The goal is a band gap of 3.044 eV for PbI2 (CdI2 type), within 0.008 eV. We look for the biaxial strain in the (0001) plane that gives it. The runs use G0W0@PBE in VASP. Before these calculations, the crystal structures had been relaxed. The method for that was rev-vdW-DF2. The catch is that runs exist for -3, -1.5, 0, +1.5 and +3 % and for nothing in between.

We start at +3 %. The result is 2.970 eV.
At the extreme setting used first, the computed value is too low. The remaining settings lie on a single side, and 0 % is taken next. It gives 3.070 eV.
We have bracketed it. The target falls between 0 % and +3 %. The next run is at +1.5 %, giving 3.049 eV.
This is close enough to 3.044 eV. We are done, after three runs.